Tuning the mean nearest-neighbour distance of Pt2SnTe6 (P-3m1) by strain along [1-100] under uniaxial stress

To establish the strain along [1-100] under uniaxial stress at which the mean nearest-neighbour distance of Pt2SnTe6 (P-3m1) equaled 2.7975 Å to within 0.0010 Å, a series of PBE+D3(BJ) calculations was run in VASP. Only the settings -3, -2, -1 and 0 % were available for the calculations.

The starting point was 0 %, with a result of 2.8052 Å. It is known that stretching a crystal usually moves its atoms apart. As the current value was too high, -1 % was tried next and yielded 2.7978 Å. With this value within the tolerance, the search ended.